We calculate the Fermi velocity of 8 crystals of space group P-6m2 that contain palladium one by one with PBEsol in GPAW 26.7.0 until one lands within 0.200 ×10⁵ m/s of 2.475 ×10⁵ m/s. The table below lists the known mean atomic mass of each candidate.

```
candidate,mean atomic mass (u)
Co3Pd,71
InCuPd2,98
CuPd2Sb,100
Fe2CoPd,69
CuPd2Bi,121
CuPd2Sn,99
Ag3Pd,108
Au3Pd,174
```

Among crystals of space group P-6m2 that contain palladium, those with a higher mean atomic mass mostly have a higher Fermi velocity, according to earlier results. We use this to choose the next candidate. We start with Co3Pd, which gives 3.016 ×10⁵ m/s. That is too high, so the next candidate has a lower mean atomic mass: Fe2CoPd, at 69 u. It gives 2.378 ×10⁵ m/s. This crystal meets the target of 2.475 ×10⁵ m/s, so the search ends after two runs.